A crystal with a mean nearest-neighbour distance of 2.506 Å, within a tolerance of 0.030 Å, is sought among 16 crystals that contain indium. Calculations are performed one crystal at a time, with TM in VASP 6.6.1. The mean atomic mass is known for all candidates, as shown in the table.

```
candidate     structure  mean atomic mass (u)
InSb               R-3m                118.29
MgZrInIr          F-43m                105.64
InN         zinc blende                 64.41
InSb           wurtzite                118.29
InAgS2            I-42d                 71.70
TaNbIn2O8            P2                 52.62
LiInC      half-Heusler                 44.59
InNiSn     half-Heusler                 97.41
ScIn5N6            P3m1                 58.59
In2Se2S              Cm                 83.93
InP         zinc blende                 72.90
LiInO2             R-3m                 38.44
In3SbP2           I-4m2                 88.03
AlIn3As3N          P3m1                 76.28
V2In             I4/mmm                 72.23
In3BiP2           I-4m2                102.56
```

In earlier results for crystals that contain indium, the mean atomic mass and the mean nearest-neighbour distance mostly rise together: a higher mean atomic mass goes with a larger mean nearest-neighbour distance. This trend is used in selecting the next candidate.

1. A first calculation for InNiSn gave a mean nearest-neighbour distance of 2.650 Å.
2. Since the value was above the target, In2Se2S was tried next, with a lower mean atomic mass of 83.93 u. The result was 2.535 Å.

This is within the tolerance of the target, so this crystal is the one sought, and the search was ended after two runs.